Aim: find among 11 crystals that contain aluminium one whose band gap is 2.88 eV, within 0.10 eV. Candidates are run one by one with HSE06 in VASP 6.6.1. Before these calculations, all structures were relaxed with PBE. Below, for each candidate, is its mean atomic mass, which is known beforehand.

| candidate | mean atomic mass (u) |
|---|---|
| Al4SbAsP2 (R3m) | 45.82 |
| Sr2NbAlO6 (P4/mmm) | 39.11 |
| Al4AsP3 (P-43m) | 34.47 |
| Y3AlGa3InN8 (Pm) | 45.61 |
| ScAlP2 (P3m1) | 33.47 |
| Sr2AlBiO6 (Fm-3m) | 50.72 |
| AlGa2AsN2 (P3m1) | 44.89 |
| ScAl2Ga2N5 (P-1) | 30.84 |
| Al2CuAgS4 (I-4) | 44.20 |
| Al2GaInSb4 (Pmm2) | 90.69 |
| LuScAl2O6 (P-3m1) | 36.99 |

The choice is steered by earlier results for crystals that contain aluminium, in which mean atomic mass and band gap mostly move in opposite directions, a higher mean atomic mass going with a smaller band gap. Starting with ScAl2Ga2N5: 3.44 eV. Above target, hence a candidate with a higher mean atomic mass: LuScAl2O6, with 36.99 u, giving 5.68 eV. Against expectation, LuScAl2O6 lands further from the target. Mean atomic mass is evidently not the only factor, and the search continues. As the result is above the target, the next candidate should have a higher mean atomic mass. Sr2AlBiO6, at 50.72 u, comes out at 1.34 eV. The last two results, joined by a straight line, point to a mean atomic mass of about 45.85 u. Running Al4SbAsP2 (45.82 u), the nearest remaining, gives 0.96 eV. The rule of thumb fails for Al4SbAsP2, whose result is further off than before. So more than mean atomic mass is at work here. Carrying on. Since that is too low, Al2CuAgS4 is run next for its lower mean atomic mass (44.20 u). It gives 2.93 eV. That matches the target of 2.88 eV. Search closed after five runs.